We search 13 crystals of space group Pmm2 for a Young's modulus of 139.14 GPa. The tolerance is 10.00 GPa. Candidates are calculated one at a time with PET-OMat-S in UPET 0.3.1. The following table lists the volume per atom of the candidates. All values come from earlier calculations.

| candidate | volume per atom (Å³) |
|---|---|
| AlGa5As3P3 | 22.2 |
| Mn2Ni3Pd2Pt | 13.2 |
| TaNbIrRu5 | 14.9 |
| Ni3Cu2AgSn2 | 14.4 |
| Cu3Ag3GeSn | 16.3 |
| Ni6PtRu | 11.9 |
| LiScTeS | 22.7 |
| Zn3Pt3Sn2 | 17.7 |
| TiAl2GaSb2As2 | 27.2 |
| Co2Ni3Pd2Pt | 12.7 |
| NiPdSi2 | 13.0 |
| Ti5Ta3Si8 | 15.3 |
| Ru5Mo3 | 14.5 |

Earlier results for crystals of space group Pmm2 show a trend. Those with a larger volume per atom mostly have a lower Young's modulus. We use this to guide the choice.

The first candidate is Co2Ni3Pd2Pt. Its Young's modulus comes out as 217.22 GPa.

The result is too high. Cu3Ag3GeSn has a larger volume per atom, namely 16.3 Å³. It comes out at 58.17 GPa.

The linear estimate from the last two results is a volume per atom of about 14.5 Å³. Among the remaining candidates, Ru5Mo3 is nearest, with 14.5 Å³. The result is 296.36 GPa.

Linear estimate from the last two results: volume per atom about 15.7 Å³. Closest remaining candidate Ti5Ta3Si8 (15.3 Å³) gives 137.20 GPa.

The target was 139.14 GPa. This crystal meets it, so the search stops here.